**Targeting a prescribed minimum direct gap of AlInO3 (P6_3/mmc) via the pressure**

The target is a minimum direct gap of 4.40 eV ± 0.01 eV for AlInO3 (P6_3/mmc). The pressure is varied and each setting is evaluated with HSE06@PBE in GPAW. Crystal structures were relaxed beforehand with PBEsol. Calculations are available only at the following settings: 0, 1.5, 3 and 4.5 GPa.

The first run, at 0 GPa, gives 4.33 eV. With the first result, obtained at the end of the range, lying below the target, the remaining candidates all lie on one side. 3 GPa follows and yields 4.46 eV. The linear estimate is 1.6 GPa. The nearest setting, 1.5 GPa, is calculated next and gives 4.40 eV. This lies within the tolerance, and the search ends.